This search uses PBEsol in VASP to find out at which biaxial strain in the (001) plane the density of Hf4Ni7Ge6 (Im-3m) comes to 10.41 g/cm³, within 0.02 g/cm³. The available settings are limited to 0, +1.5, +3 and +4.5 %.

At 0 %, the first result is 10.89 g/cm³. The value so far is too high. Since stretching a crystal usually lowers its density, the next run uses +3 %, which gives 10.58 g/cm³. Drawing a straight line through the last two results puts the target near +4.6 %. We run the nearest available setting, +4.5 %, and get 10.42 g/cm³. Close enough to 10.41 g/cm³, so no further runs are needed.